This section follows a search through 13 crystals that contain tungsten for a density of 5.02 g/cm³, with a tolerance of 0.40 g/cm³, where each candidate was calculated in turn with SevenNet-0 in SevenNet. The candidates are listed below together with their mean atomic mass, known in advance.

```
candidate,mean atomic mass (u)
Ca2WTeO8 (I-4),43
W3Si5Ge (Fmm2),85
PtW3Si5 (Imm2),99
CoW2Mo (Heusler),131
Li2CuW2O8 (P-1),44
Re7W (Pmmm),186
WGeO5 (Pmc2_1),48
VWSi2Ge2 (P4/mmm),73
WMo3 (Cmmm),118
Zr2HfWSi4 (Pm),82
TiTaW2 (Heusler),149
Ca2WN2 (C2/m),58
Cr2WB3 (Cmcm),53
```

For crystals that contain tungsten, previous results indicate that the density is mostly higher when the mean atomic mass is higher, and the search made use of this.

The first calculation, for Cr2WB3, gives a density of 9.67 g/cm³.

To bring the value down, the search moves to a lower mean atomic mass and takes Ca2WTeO8 (43 u), which gives 5.26 g/cm³.

This is the crystal the search was looking for, so no further candidates were examined.